Using UPET with PET-MAD-S 1.6, I searched for the pressure at which the lattice parameter c of InPd2Ge (C222) comes to 5.1831 Å, within 0.0080 Å. For this check, the available settings are 0, 2.5, 5, 7.5 and 10 GPa, so the answer has to come from one of those.

Starting at 7.5 GPa gives 5.2150 Å.

The value so far is too high. Since pressure usually shortens the lattice parameters, the next run goes to 10 GPa, which gives 5.1831 Å. Close enough to the target of 5.1831 Å. Done after two runs.